There are 14 crystals that contain aluminium to choose from. We want one with a shear modulus of 72.8 GPa, give or take 3.0 GPa. We calculate one candidate at a time with MACE-MPA-0 in MACE 0.3.16.

For each candidate, the formation energy is already known from earlier calculations. The table shows these values.

```
candidate     structure  formation energy (eV/atom)
AlGa2Bi3          I-4m2                       0.028
Ta4Al7Co           Imm2                      −0.231
Zr3Ta3Al2C4        P3m1                      −0.671
Hf3V2Al3       P6_3/mcm                      −0.284
NbAl5Pt2         I4/mmm                      −0.676
LiGdAl3            I4mm                      −0.272
LiAl5O8            Pmna                      −3.090
Al2In2SbAs2P       Pmm2                      −0.298
Nb2Al5Ga           C222                      −0.422
AlRuBi2O6        P4/mmm                      −1.515
AlGa2SbAs2           Pm                      −0.297
Ti2AlB         P6_3/mmc                      −0.393
ScAlIn4N6            Cm                      −0.467
Al3NiPt4           P3m1                      −0.625
```

For crystals that contain aluminium, earlier results show that the formation energy and the shear modulus mostly move in opposite ways. So a higher formation energy points to a lower shear modulus. I chose candidates with this in mind. The first candidate is Al2In2SbAs2P. Its shear modulus comes out as 27.4 GPa. The result is below the target. The next candidate should have a lower formation energy. We choose AlRuBi2O6, at −1.515 eV/atom. It gives 49.8 GPa. We draw a straight line through the last two results. It meets the target at a formation energy of about −2.765 eV/atom. The nearest remaining crystal is LiAl5O8 (−3.090 eV/atom). Its result is 118.6 GPa. The closest result was AlRuBi2O6's, at 49.8 GPa. It is still outside the range where the wanted crystal should be. That range is −3.090 eV/atom to −1.515 eV/atom for the formation energy, based on the results so far and the search rule. No untried candidate falls inside it, so the search ends here.